We want the density of states near the Fermi level of TaNbP2 (Pmm2) to be 0.75 states/eV per atom, within 0.03 states/eV per atom. The question is which share of P replaced by C gives this. Calculations with rev-vdW-DF2 in VASP answer it. All structures were first relaxed. This was done with PBE. The runs can be done at 0, 62.5, 87.5 and 100 %. No other settings are possible.

The first run is at 87.5 %. It gives 0.69 states/eV per atom. The value is below the target. We do not yet know the direction. A second run at 0 % gives 0.25 states/eV per atom. A straight line through the last two runs reaches the target at about 99 %. The nearest setting available is 100 %. It gives 0.76 states/eV per atom. This is within the tolerance, so the search ends.